### Adjusting biaxial strain in the (0001) plane to obtain a given mean nearest-neighbour distance for CuAu3Sn4 (P-3m1)

Calculations with AM05, run in SIESTA, are used to locate the biaxial strain in the (0001) plane at which the mean nearest-neighbour distance of CuAu3Sn4 (P-3m1) comes to 2.7209 Å, with a tolerance of 0.0005 Å. Calculations are available at -2, -1, 0, +1 and +2 % and at no other settings.

We begin at 0 %, where the calculation yields 2.7182 Å. With the current result too low, the next step follows from the fact that stretching a crystal usually moves its atoms apart. That step is +1 %, and its value is 2.7207 Å. With this result inside the tolerance, the search stops here, having taken two runs.